Out of 12 crystals of two elements, we want one whose density of states near the Fermi level comes to 0.84 states/eV per atom, with a tolerance of 0.04 states/eV per atom. The density of states near the Fermi level is computed with vdW-DF-cx in Quantum ESPRESSO, one candidate after another. Before running these calculations, we relaxed all structures with r2SCAN. The following table gives the known mean atomic mass for each candidate.

\begin{tabular}{lrr}
\hline
candidate & structure & mean atomic mass (u) \\
\hline
NbPt & Pmma & 144 \\
YS & rock salt & 60 \\
La3Tl & Cu3Au type & 155 \\
Ge3C & P2\_1/m & 57 \\
ScTa5 & P-62m & 158 \\
ScHf5 & P-62m & 156 \\
RuRe3 & P2\_1/m & 165 \\
NiCu3 & Cmmm & 62 \\
TiRu & CsCl type & 74 \\
NbPt & R-3m & 144 \\
LiHg3 & P6\_3/mmc & 152 \\
W3Mo2 & C2/m & 149 \\
\hline
\end{tabular}

We can use a trend from earlier results here. For crystals of two elements, those with a higher mean atomic mass mostly also have a higher density of states near the Fermi level.

The first candidate is NiCu3, and its density of states near the Fermi level comes out as 0.51 states/eV per atom. Too low. We pick NbPt (Pmma), whose mean atomic mass is higher at 144 u, and obtain 0.84 states/eV per atom. That matches the target within the tolerance, and the search ends with this crystal.